## Looking through crystals of space group R3m that contain oxygen for the effective electron mass we are after

The search runs over 8 crystals of space group R3m that contain oxygen. The target effective electron mass is 0.208 mₑ, within 0.050 mₑ. One candidate at a time gets an r2SCAN calculation in the unnamed plane-wave code.

Earlier calculations already give the band gap for each candidate. The table shows them.

```
candidate    band gap (eV)
ZnGaTlO4             0.865
ZnAlTlO4             1.355
ZrHf2TiO8            2.325
ZnAl3GaCdO8          3.542
ZrHf2SiO8            2.896
ScZn3InO6            1.837
Cu3AgSO              1.366
ZnInTlO4             0.366
```

Here is a rule of thumb for crystals of space group R3m that contain oxygen. When the band gap is larger, the effective electron mass is mostly larger, too. Earlier results support this, and we use it to choose.

The first candidate is ZrHf2TiO8. Its effective electron mass comes out at 2.775 mₑ. That is too high. So we want a crystal whose band gap is smaller. We take ZnInTlO4, with a band gap of 0.366 eV. It gives 0.116 mₑ. The result is too low, so the next band gap should be larger. ZnAlTlO4 has 1.355 eV. It gives 0.255 mₑ. That is close enough to the target. This crystal is the one, and it took three runs to find.